**Selection of a crystal from crystals of two elements by its density**

Which of 11 crystals of two elements has a density of 2.14 g/cm³, within 0.20 g/cm³? The density is calculated for one candidate at a time, with rSCAN in GPAW.

The following table gives the known mean atomic mass of each candidate.

| candidate | structure | mean atomic mass (u) |
|---|---|---|
| Na3Sb | P6_3/mmc | 48 |
| TiO2 | P6_222 | 27 |
| LiAg | CsCl type | 57 |
| ZrSe2 | fluorite | 83 |
| CdSe | NiAs type | 96 |
| Na2Se | antifluorite | 42 |
| CoSi | P6_3/mmc | 44 |
| YN | rock salt | 51 |
| NaCl | rock salt | 29 |
| Li2La | P6/mmm | 51 |
| Cd2Pt | antifluorite | 140 |

Among crystals of two elements, a higher mean atomic mass has mostly been found together with a higher density in earlier results, and the selection was guided accordingly.

For the first candidate, Cd2Pt, a value of 10.77 g/cm³ is found.

With the result too high, NaCl is taken next, as its mean atomic mass of 29 u is lower. It gives 2.22 g/cm³.

The target 2.14 g/cm³ is thereby met, so this crystal was taken as the one looked for.